We look for the share of In replaced by Ga at which the density of In4Te2SeS (Cm) reaches 5.03 g/cm³, within 0.02 g/cm³, and answer this with r2SCAN+D3(BJ) calculations in VASP 6.6.1. At present the workflow accepts just the settings 0, 25, 50, 75 and 100 %.

We start at 50 % and get 5.22 g/cm³. We are above the target, but one result cannot show the direction. A second run at 25 % gives 5.28 g/cm³. The direction is wrong, so the next run is at 75 %, on the opposite side. It yields 5.11 g/cm³. A linear estimate from the last two runs puts the target near 99 %. We run the nearest available setting, 100 %, and get 5.03 g/cm³. The result matches 5.03 g/cm³ within the tolerance, and the search stops after four runs.